Finding the biaxial strain in the (010) plane at which Si4Ge7Sn (Cm) reaches the wanted mean nearest-neighbour distance

The task is to find the biaxial strain in the (010) plane giving Si4Ge7Sn (Cm) a mean nearest-neighbour distance of 2.4248 Å, to within 0.0020 Å. Runs are done with PBE in GPAW. At present, runs can be done only at -2.25, -1.5, -0.75 and 0 %.

The first result, at 0 %, is 2.4390 Å. So far the result is too high, and stretching a crystal usually moves its atoms apart. The search therefore moves to -0.75 %, giving 2.4294 Å. Still short of the target after a step in the right direction. The next run, at -1.5 %, gives 2.4199 Å. The search ends without a match. Between the neighbouring settings -1.5 % and -0.75 % the result crosses 2.4248 Å, but neither falls within tolerance. -0.75 % comes closest, with 2.4294 Å, and a straight line between the two gives about -1.11 %.